## Exercise: finding a wanted elastic constant C44 among crystals with the rock-salt structure that contain nitrogen

Problem: which of 9 crystals with the rock-salt structure that contain nitrogen has an elastic constant C44 of 120.89 GPa, within 4.00 GPa? We calculate the elastic constant C44 one candidate at a time, with PET-MAD-S 1.6 in UPET.

The table lists the formation energy of each candidate. These values come from earlier calculations.

| candidate | formation energy (eV/atom) |
|---|---|
| TaN | -0.9797 |
| HfN | -1.9072 |
| ZrN | -1.9779 |
| AlN | -1.4899 |
| YN | -2.0097 |
| VN | -1.1769 |
| TiN | -1.9928 |
| LaN | -1.6519 |
| ScN | -2.2340 |

Earlier results give us a guide for crystals with the rock-salt structure that contain nitrogen. In them, the formation energy and the elastic constant C44 mostly move in opposite directions. So a higher formation energy points to a lower elastic constant C44.

A first calculation for HfN yields an elastic constant C44 of 87.94 GPa.

Too low. Next comes YN, with a lower formation energy of -2.0097 eV/atom. It yields 120.84 GPa.

This lies within the tolerance. The search therefore stops at this crystal.